### Search over share of Se replaced by S for a chosen volume per atom of K2Se (antifluorite)

The aim was to find the share of Se replaced by S at which the volume per atom of K2Se (antifluorite) reached 32.947 Å³, within 0.200 Å³. This was determined by calculations with PET-OMat-S+D3(BJ) in UPET 0.3.1. The available settings were limited to 0, 25, 50, 75 and 100 %, and no runs were made at other values.

A first calculation at 0 % yielded 36.841 Å³. The value from the first run was too high, and that run had already used a setting at the limit of the range. This left settings on one side only. The run with 25 % gave 35.800 Å³. The straight line through the two most recent results crossed the target near 94 %. At 100 %, the nearest available setting, the result was 32.955 Å³. With this value inside the tolerance, the search was complete after three runs.

The table below gives every run described above, in the order of execution.

```
share replaced (%)  volume per atom (Å³)
0                                 36.841
25                                35.800
100                               32.955
```